Worked example: finding the biaxial strain in the (001) plane at which GaP (zinc blende) reaches a chosen mean nearest-neighbour distance

We want the biaxial strain in the (001) plane that brings the mean nearest-neighbour distance of GaP (zinc blende) to 2.4055 Å, with a tolerance of 0.0020 Å. To find it, we run calculations with RPBE+D3 in GPAW 26.7.0 at several settings. For this exercise, a calculation can be done at -1.2, 0, +1.2 and +2.4 %, but not in between or beyond these values.

Run one is at +2.4 % and yields 2.4118 Å.

The current value is too high, and stretching a crystal usually moves its atoms apart. Both together point to +1.2 % as the next setting. Running it gives 2.4015 Å. Neither +1.2 % nor +2.4 % gives a result within the tolerance, although the target of 2.4055 Å lies between them and they are neighbouring settings. The nearer one is +1.2 %, at 2.4015 Å. If we join the two results with a straight line, the target is reached at about +1.7 %.